## Setting the lattice parameter b of NbRu3O8 (Cmmm) by varying the pressure

At which pressure does the lattice parameter b of NbRu3O8 (Cmmm) reach 6.8718 Å, within 0.0040 Å? Calculations with GFN1-xTB in tblite 0.8.0 answer this. Runs can only be done at 0, 2, 4 and 6 GPa. Nothing in between is available.

We start at 0 GPa and obtain 6.9029 Å. We know that pressure usually shortens the lattice parameters. With the value so far too high, the next setting to try is 4 GPa. It gives 6.8426 Å.

A straight line through the two latest runs crosses the target at about 2.1 GPa. The run at 2 GPa, nearest to this, gives 6.8702 Å. The target of 6.8718 Å is met within the tolerance, and the search finishes after three runs.

All runs from this section appear below in the order of calculation.

| pressure (GPa) | b (Å) |
|---|---|
| 0 | 6.9029 |
| 4 | 6.8426 |
| 2 | 6.8702 |